For Al3SbAs2 (I-4m2), the biaxial strain in the (001) plane giving a strain normal to the plane of -2.3 % (within 0.2 %) is determined by a series of PET-OMAD-S runs in UPET 0.3.1. No settings other than -2, -1, +1 and +2 % were considered in the runs.

A first run at +1 % gives -1.1 %. It is known that a crystal that is stretched in a plane usually gets thinner across it. As the current value is too high, +2 % is run next and gives -2.2 %. The target is thus met within the tolerance after two runs.